Candidates are calculated one after another until one has a linear thermal expansion coefficient at 300 K of 8.9 ×10⁻⁶/K, within 0.2 ×10⁻⁶/K. The pool holds 12 crystals of space group Pa-3. The method is PBEsol in Quantum ESPRESSO. The shear modulus of every candidate is known from earlier calculations. It is listed below.

```
candidate  shear modulus (GPa)
RuTe2                     83.8
GeO2                     153.4
OsSe2                    115.7
RuSe2                    103.4
SnO2                     106.0
OsS2                     149.3
SiO2                     225.9
PtSb2                     62.1
PtAs2                     92.0
PdAs2                     54.8
AuSb2                     28.5
RuS2                     133.1
```

The choice of candidate follows a rule for crystals of space group Pa-3. In earlier results, a higher shear modulus mostly came with a smaller linear thermal expansion coefficient at 300 K.

Candidate one is RuS2. The calculated value is 5.9 ×10⁻⁶/K.

This is below the target. The next candidate should have a lower shear modulus. The choice is AuSb2 (28.5 GPa), which gives 9.5 ×10⁻⁶/K.

The linear estimate from the last two results is a shear modulus of roughly 45.9 GPa. PdAs2, with 54.8 GPa, is the closest of those left, and its result is 9.0 ×10⁻⁶/K.

With this result the search is complete after three runs. This crystal is the answer.